**Picking out one of the crystals that contain gallium by its band gap**

Target: a band gap of 3.5 eV, within 0.1 eV, among 16 crystals that contain gallium. Each candidate is calculated separately with r2SCAN+D4 in the unnamed plane-wave code. For each candidate, the formation energy from earlier calculations is as follows.

```
candidate,structure,formation energy (eV/atom)
Ga2TeS2,I4_1md,-0.7373
Ga3InSe2S2,P3m1,-0.7207
GaAgO2,P3m1,-1.1125
LuGaO3,R-3,-2.9415
GaIn3As4,Pmm2,-0.3772
GaN,wurtzite,-0.7213
AlGaIn2P4,Cm,-0.4839
AlGaAsP,Cm,-0.5751
Ga4CdBi4S,R3m,-0.1457
GaBSbN,P-6m2,0.5845
Al2GaTl3TeSe5,Cm,-0.5273
GaN,rock salt,-0.2682
GaIn2Sb2As,P3m1,-0.2439
Ga6AsPN4,P3m1,-0.3505
AlGa3O6,Cm,-2.4396
NaGaO2,P3m1,-1.7558
```

For crystals that contain gallium, previous results show the band gap is mostly smaller where the formation energy is higher. We use this to pick the next candidate.

GaBSbN goes first and comes out at 0.0 eV. Too low. Going to a lower formation energy, I picked NaGaO2 (-1.7558 eV/atom), which gives 0.6 eV. That's too low, so next is a crystal with a lower formation energy: LuGaO3, at -2.9415 eV/atom. It gives 4.5 eV. The last two results, joined by a straight line, point to a formation energy of about -2.6375 eV/atom. Among the candidates left, AlGa3O6 is nearest, with -2.4396 eV/atom, and gives 3.5 eV. So this crystal is the one, and no further candidates need checking.